### Which pressure gives MgZnSnO4 (Imma) the wanted volume per atom

To find the pressure that gives MgZnSnO4 (Imma) a volume per atom of 11.614 Å³ within 0.020 Å³, I ran PET-OMAD-S calculations in UPET 0.3.1. We can only run the calculations at 0, 1.5, 3 and 6 GPa.

I started at 0 GPa, which gives 11.729 Å³. The value so far is too high. Since pressure lowers the volume per atom, the next run was 3 GPa, which gave 11.493 Å³. A straight line through the last two runs reaches the target at about 1.5 GPa. The nearest available setting is 1.5 GPa, which gives 11.608 Å³. The result is within the tolerance. The search is finished after three runs.